Here is a search problem. For ScGaInN3 (P3m1), at which biaxial strain in the (0001) plane does the elastic constant C12 come to 118.67 GPa within 1.00 GPa? The runs use PBEsol in Quantum ESPRESSO 7.5. Only the settings 0, +0.75, +1.5 and +2.25 % are open to us, so we work with these.

We start at 0 %. The result is 139.48 GPa.

We began at one end of the range and got a value above the target. The search can only continue in one direction now. Trying +1.5 % gives 124.63 GPa.

From the last two results, a straight line suggests about +2.10 %. So we try +2.25 %, the nearest available setting. The result is 118.89 GPa.

We are within the tolerance now, and the search stops.